The target is a maximum atomic spin moment of 0.7 μB, within 0.1 μB. The candidates are 8 crystals of space group Pm that contain oxygen. They are calculated one after the other with PBEsol in Quantum ESPRESSO.

Earlier calculations give the volume per atom for each candidate. The values are listed below.

| candidate | volume per atom (Å³) |
|---|---|
| Mn4S5O3 | 14.15 |
| NbVIr2O8 | 10.68 |
| HfTiWMoO8 | 11.33 |
| ZrHfTiNbO8 | 10.90 |
| ZrTiNb2O8 | 10.58 |
| Ta2NbVO8 | 11.32 |
| NbVRu2O8 | 10.55 |
| Mg2Cd3Co3O8 | 12.99 |

The choice is guided by earlier results. For crystals of space group Pm that contain oxygen, a larger volume per atom mostly means a larger maximum atomic spin moment.

For the first candidate, NbVIr2O8, the maximum atomic spin moment is 0.9 μB. Too high. Next comes NbVRu2O8, whose volume per atom is smaller at 10.55 Å³. Its result is 0.7 μB. Its result lies within the tolerance of the target value, 0.7 μB. This crystal is the one sought.